**Pressure and the density of Co2NiSi6 (P-3m1)**

Calculations with MACE-MPA-0 in MACE 0.3.16 are used to locate the pressure at which the density of Co2NiSi6 (P-3m1) equals 4.914 g/cm³ to within 0.009 g/cm³. Runs are available only at 0, 2, 4, 6 and 8 GPa.

We begin at 0 GPa and obtain 4.868 g/cm³. The last result is too low. Given that pressure raises the density, the search continues with 4 GPa. The result there is 4.965 g/cm³. The last two results, joined by a straight line, point to about 1.9 GPa. We run the nearest available setting, 2 GPa, and obtain 4.918 g/cm³. This meets the target of 4.914 g/cm³ within the allowed deviation. No further runs are needed.